## TaNbW2 (Pmmm): the biaxial strain in the (001) plane required for a prescribed density

Calculations at the r2SCAN level in VASP were used to locate the biaxial strain in the (001) plane at which TaNbW2 (Pmmm) attains a density of 15.47 g/cm³, to within 0.03 g/cm³. Runs can be carried out only at -1.5, 0, +1.5 and +3 %, with no intermediate settings.

At 0 %, the initial run returns 15.84 g/cm³. It is known that stretching a crystal usually lowers its density. As the value reached so far is too high, the search moves to the side this points to, where +3 % gives 15.45 g/cm³. The result lies close enough to 15.47 g/cm³ to fall within the tolerance, and no further runs are needed. By interpolating between the calculated points, we estimate that exactly 15.47 g/cm³ is reached near +2.85 %.